The question addressed is which of 8 crystals of space group Pm-3m that contain antimony has a volume per atom of 29.197 Å³, within 0.400 Å³. The volume per atom is calculated one candidate at a time with PET-MAD-S 1.6 in UPET.

The table below lists the known mean atomic mass of each candidate.

| candidate | mean atomic mass (u) |
|---|---|
| Mg3SbH3 | 28.24 |
| Sr3SbN | 79.73 |
| Ca3SbCl3 | 49.76 |
| Zn3SbN | 66.38 |
| Lu4Sb3P | 137.02 |
| La4SbAs3 | 112.77 |
| La4Bi3Sb | 163.04 |
| Ca3SbN | 51.20 |

Earlier results for crystals of space group Pm-3m that contain antimony show that those with a higher mean atomic mass mostly have a larger volume per atom. This trend is used to guide the choice of candidates.

A first calculation was made for La4Bi3Sb, giving 36.410 Å³. The last result lies above the target, which points to a crystal with a lower mean atomic mass. La4SbAs3, at 112.77 u, produces 30.687 Å³. That is too high, so the next candidate should have a lower mean atomic mass: Sr3SbN, with a mean atomic mass of 79.73 u. It gives 27.761 Å³. The search has been concluded without a match. On the basis of the results obtained so far and the rule used to guide the search, the wanted crystal is expected to have a mean atomic mass between 79.73 u and 112.77 u, but none of the untried candidates falls in that range. The closest result, 27.761 Å³, was obtained for Sr3SbN.